Strain normal to the plane of Cd6TeSe2S3 (Cm) as a function of biaxial strain in the (001) plane

The biaxial strain in the (001) plane at which the strain normal to the plane of Cd6TeSe2S3 (Cm) comes to 0.571 %, within 0.100 %, is sought. Calculations were performed with r2SCAN in the unnamed plane-wave code. No settings other than -1, -0.5, +0.5 and +1 % were considered in the calculations.

First, a run at −1 % is performed, giving 1.212 %.

The next run used −0.5 %, which gave 0.611 %. This setting was chosen on the side indicated by physics, since a crystal that is stretched in a plane usually gets thinner across it and the preceding value was too high.

This value lies within the tolerance, so the search was concluded after two runs.